The aim is to find, among 14 crystals that contain aluminium, one whose formation energy comes to -3.4020 eV/atom, within 0.1000 eV/atom. I ran PBEsol in VASP for one candidate at a time.

Earlier calculations give the volume per atom for all candidates. I list them below.

| candidate | volume per atom (Å³) |
|---|---|
| Al2InCu3O6 (C2/m) | 11.1 |
| AlIn3 (Cu3Au type) | 23.5 |
| MgAl (Imma) | 19.0 |
| LuScAl2O6 (Imm2) | 9.7 |
| LaYAl2O6 (Fm-3m) | 10.3 |
| AlAgAu5Sn (R3m) | 17.6 |
| AlMoGe (P3_212) | 14.8 |
| Sc2AlInN4 (Pmmm) | 10.9 |
| La2AlFeO6 (P4/mmm) | 10.8 |
| NbAlMoC (P-6m2) | 13.7 |
| AlGa3As2P2 (P-4m2) | 21.5 |
| Al2BSb2As (I-4m2) | 23.2 |
| AlGa2BP3N (Pm) | 15.5 |
| HfAl3 (I4/mmm) | 16.8 |

Earlier results show that, among crystals that contain aluminium, a larger volume per atom mostly goes with a higher formation energy. This guided which candidate I tried next.

For the first candidate, HfAl3, I obtained -0.4120 eV/atom. The value lies above the target, so I went on to LaYAl2O6, whose volume per atom is smaller (10.3 Å³). It gave -3.3876 eV/atom. That matches the target of -3.4020 eV/atom within the tolerance, which makes this crystal the one sought. The search took two runs.